Among 11 crystals of three elements, one with a linear thermal expansion coefficient at 300 K of 3.79 ×10⁻⁶/K, within 0.90 ×10⁻⁶/K, is sought. Candidates are calculated one at a time with PBEsol in VASP.

The Debye temperature of each candidate is known from earlier calculations:

| candidate | structure | elastic Debye temperature (K) |
|---|---|---|
| CaRu2Ge2 | I4/mmm | 341.90 |
| Pd3PtAs8 | R-3 | 354.67 |
| Ni3IrSi8 | Pm-3m | 464.38 |
| Y4Se3S | Pm-3m | 300.31 |
| Lu3InN | Pm-3m | 324.84 |
| LuTiRu2 | Heusler | 347.74 |
| NaInS2 | R-3m | 333.23 |
| K8SeS3 | Pm-3m | 226.50 |
| ZnHg3Se4 | P-43m | 166.30 |
| Li9BiSb2 | Immm | 321.07 |
| B4SbP3 | P-43m | 787.70 |

Earlier results for crystals of three elements show that a higher Debye temperature mostly goes with a smaller linear thermal expansion coefficient at 300 K. This guides the choice among the candidates. Starting with CaRu2Ge2 gives 8.64 ×10⁻⁶/K. Too high, hence a higher Debye temperature. Ni3IrSi8, at 464.38 K, gives 8.40 ×10⁻⁶/K. Too high. Next is B4SbP3, whose Debye temperature is higher at 787.70 K, giving 3.52 ×10⁻⁶/K. The result is within the tolerance, and this crystal is the one sought.